The task is to find which of 11 crystals of two elements has a density of 7.31 g/cm³, within 0.20 g/cm³. We calculate the density one candidate at a time with PBE in VASP.

Below, the table shows the mean atomic mass already available for all candidates.

```
candidate             mean atomic mass (u)
CdS (P4/mmm)                         72.23
TiB6 (Pm-3m)                         16.10
AlAs4 (I4/mmm)                       65.33
Nb3B5 (Im-3m)                        41.60
Zr2Si (F-43m)                        70.18
AlP5 (P-62m)                         30.31
Y3W (Cu3Au type)                    112.64
Pr4Hg (Pm-3m)                       152.85
Al2Te (antifluorite)                 60.52
WS2 (fluorite)                       82.65
MgB3 (P6/mmm)                        14.18
```

For crystals of two elements, earlier results link a higher mean atomic mass to a higher density in most cases, and the search follows this trend. The first calculation, for Zr2Si, returns a density of 5.04 g/cm³. To raise the value, we pick a crystal with a higher mean atomic mass, Y3W at 112.64 u. It gives 7.25 g/cm³. This crystal fits the target of 7.31 g/cm³, and the search stops here.